The aim is to find the strain along [110] under uniaxial stress at which the transverse strain of AuRhPb4 (I422) equals -0.51 %, within a tolerance of 0.06 %. The calculations use PET-OMAD-S in UPET 0.3.1. The set of settings at which calculations were possible is limited to -1.6, -0.8, +0.8 and +1.6 %.

The search begins at +0.8 %, where the value obtained is -0.27 %. Given that the present result is too high, and given that a crystal that is stretched in one direction usually shrinks across it, the appropriate next setting is +1.6 %. It gives -0.53 %. The result at +1.6 %, -0.53 %, satisfies the target, so +1.6 % is taken as the answer.